### A wanted ionisation energy among sheets that contain platinum

One candidate at a time, PBE calculations in CP2K give the ionisation energy of 11 sheets that contain platinum until one reaches 5.82 eV, within 0.05 eV. Geometries were taken from PBE+D3(BJ) relaxations done before these calculations.

The band gap of every candidate is known from earlier calculations and listed below.

```
candidate,form,band gap (eV)
Pt2SnSe6,2 layers,0.49
Hf4PtSe2S8,single layer,0.91
PtSn2Se4S2,single layer,1.07
PtS2,"parallel, S over Pt",1.20
HfPt2Se6,single layer,0.77
PtO2,"turned 180°, O over a deeper O",1.50
PtSnSe4,2 layers,0.62
PtSe2,"parallel, Se over a deeper Se",0.26
HfPt2S6,single layer,1.34
VPt2Se6,2 layers,0.21
PtSnS4,2 layers,1.08
```

Among sheets that contain platinum, those with a larger band gap mostly have a higher ionisation energy, according to earlier results. The choice follows that.

1. First up: PtSn2Se4S2. Result: 5.69 eV.
2. Too low. A crystal with a larger band gap comes next: PtS2, at 1.20 eV. It gives 5.80 eV.

That matches 5.82 eV within the tolerance, so this is the crystal.